Here is how I found the share of Ga replaced by In at which GaS (single layer) has a lattice parameter a of 3.574 Å, to within 0.010 Å. All runs were done with PBEsol in the unnamed plane-wave code. I should add that I can only run the calculations at 0, 25, 50, 75 and 100 % and at nothing in between.

At 100 %, the first calculation came out at 3.844 Å. Because the run at the end of the range already gave too high a value, the remaining candidates all lay on one side of it. Of those, 75 % was next, and it gave 3.766 Å. Drawing a straight line through the last two results puts the target at roughly 13 %. The closest setting I could use was 25 %, and there the result was 3.628 Å. On a straight line through the previous two points the target falls at about 5 %. Taking the nearest setting, 0 %, gave 3.567 Å. Since this lies within the tolerance, the search was complete after four runs.

For reference, the table below lists every run from above in the order it was done.

<table>
<tr><th>share replaced (%)</th><th>a (Å)</th></tr>
<tr><td>100</td><td>3.844</td></tr>
<tr><td>75</td><td>3.766</td></tr>
<tr><td>25</td><td>3.628</td></tr>
<tr><td>0</td><td>3.567</td></tr>
</table>